In this example, runs with PBEsol in SIESTA 5.4.2 are made at different settings of share of Si replaced by Pb until the volume per atom of SiGeSn2 (P3m1) lies within 0.3 Å³ of 32.1 Å³. Calculations are available only at the following settings: 0, 25, 50, 75 and 100 %.

A first calculation at 25 % gives 29.5 Å³.
The value is below the target. Since a single point gives no direction, a second run follows at 75 %. It gives 32.3 Å³.
This meets the target of 32.1 Å³ within the tolerance. The search is complete.
Linear interpolation between the runs places the exact value 32.1 Å³ at roughly 71.4 %.